Search over thickness of a film with (110) faces for AgAu (P4/mmm). Target work function: 4.553 eV ± 0.010 eV. Method PBE, program VASP. Only 4.1, 6.2, 8.2 and 10.3 Å are open for calculation.

First run at 4.1 Å gives 4.837 eV. Too high on the first run, which already used an extreme setting. The search can only continue on the opposite side. 8.2 Å gives 4.597 eV. The last step helped but fell short. Going on to 10.3 Å gives 4.553 eV. This result is close enough to 4.553 eV, and the search ends.